At which strain along [0001] under uniaxial stress would the phonon-limited electron mobility at 300 K across the stress of GaN (wurtzite) come to 1630.2 cm²/(V s), within 9.0 cm²/(V s)? We answered this with PBEsol runs in Quantum ESPRESSO 7.5. For the mobility, the bands were fitted to HSE06 in VASP, and the electron–phonon couplings come from a GGA in Quantum ESPRESSO. Runs were possible only at -1.6, -0.8, 0, +0.8 and +1.6 %.

A first run at 0 % gave 1657.2 cm²/(V s).

The result exceeded the target. To find the direction, a second run followed at -1.6 %, which gave 1581.8 cm²/(V s).

From a straight line through the last two points, the target lay at about -0.57 %. The run at -0.8 %, the nearest setting, gave 1635.2 cm²/(V s).

This met the target of 1630.2 cm²/(V s) within the tolerance after three runs in total.

The runs described above are summarised below in chronological order.

```
strain (%),phonon-limited electron mobility at 300 K across the stress (cm²/(V s))
0,1657.2
-1.6,1581.8
-0.8,1635.2
```